Selecting films that contain chlorine by their ionisation energy

Calculations with HSE06@PBE in GPAW 26.7.0 were used to find which of 9 films that contain chlorine has an ionisation energy of 6.20 eV, within 0.10 eV. We calculated one candidate at a time. All structures were first relaxed with PBE, a method other than the one used here. The following table reports, for each candidate, the band gap obtained in earlier calculations.

```
candidate,crystal structure,film,band gap (eV)
Cd2P3Cl(001),C2/c,11.3 Å,0.424
CaHCl(11-20),P6_3/mmc,7.7 Å,4.680
BaSrCl4(110),–,"10 Å, Sr at the surface",5.815
RbKCl2(110),P4/mmm,9.8 Å,5.984
BiSeCl(010),Pnma,6.2 Å,2.190
ZnCl2(110),I-42d,10.3 Å,5.106
BaSrCl2F2(110),Imma,4.3 Å,6.813
Na5I2Cl3(100),C2/m,6.1 Å,4.043
RbNaICl(110),P4mm,9.7 Å,4.748
```

In earlier results for films that contain chlorine, crystals whose band gap is larger mostly have a higher ionisation energy. We rely on this trend when selecting candidates. The first candidate was RbNaICl(110), with an ionisation energy of 6.39 eV. The value was too high. The next candidate, Na5I2Cl3(100), has a smaller band gap of 4.043 eV, and it gave 6.40 eV. Contrary to the rule of thumb, Na5I2Cl3(100) moved the result away from the target. Factors other than the band gap must also play a part. With the result above the target, we turned to BiSeCl(010), whose band gap of 2.190 eV is smaller. It yielded 6.26 eV. It is therefore the crystal that was looked for. The search required three runs.